On the biaxial strain in the (100) plane required for a given band gap of W4SeS7 (Cm)

At what biaxial strain in the (100) plane does the band gap of W4SeS7 (Cm) reach 1.163 eV, to within 0.006 eV? This question is addressed here by calculations with r2SCAN+rVV10 in VASP 6.6.1. The structures used here are those obtained from a previous relaxation with r2SCAN+D3(BJ). The set of settings at which calculations were possible is limited to -3, -2, -1 and 0 %.

The search begins at 0 %, where the value obtained is 1.090 eV.
A value that is too low at an extreme setting leaves only one direction open. Accordingly, -2 % was examined next, and it gave 1.164 eV.
This value meets the target of 1.163 eV within the tolerance, so no further runs are required.